There are 12 crystals that contain titanium to choose from, and the aim is a longitudinal speed of sound of 6.9 km/s, within 0.1 km/s. Each candidate's longitudinal speed of sound is computed separately at the PET-OMat-S level in UPET 0.3.1. The following table lists the known mean atomic mass of all candidates.

| candidate | structure | mean atomic mass (u) |
|---|---|---|
| ZrTi3Si3Ge | Pm | 48.96 |
| TiIn3O6 | R3 | 48.83 |
| TiNiSi | P-62m | 44.88 |
| TiTaCoRu | P4mm | 97.20 |
| TiTaAl9W | Fmm2 | 54.62 |
| HfTi5W2C8 | C2/m | 55.10 |
| Ti2V2SiGe3 | Fmm2 | 55.45 |
| Ti2CuAg | P4mm | 66.79 |
| ZrTi2N3 | C2/c | 38.16 |
| Ti3Ta3Al2 | R32 | 92.55 |
| TiAl2Co2 | I4/mmm | 43.94 |
| TiMo3 | Fm-3m | 83.93 |

In earlier results for crystals that contain titanium, the mean atomic masses and longitudinal speeds of sound have mostly moved in opposite directions, a higher mean atomic mass usually meaning a lower longitudinal speed of sound. The selection follows this pattern. For TiTaCoRu, the first crystal calculated, the longitudinal speed of sound is 5.2 km/s. The next candidate, Ti2CuAg, has a lower mean atomic mass, namely 66.79 u, since the last result was too low. Its value is 5.1 km/s. Contrary to the rule of thumb, Ti2CuAg has moved away from the target, and so the mean atomic mass cannot be the only factor. We carry on with the remaining candidates. Being too low, the result points towards a lower mean atomic mass. The choice falls on ZrTi2N3 (38.16 u), which gives 8.4 km/s. On a linear estimate from the last two results, the target corresponds to a mean atomic mass of roughly 51.17 u. The closest remaining candidate is ZrTi3Si3Ge, at 48.96 u, which yields 6.9 km/s. The target of 6.9 km/s is matched to within the tolerance, and the search among the crystals stops here.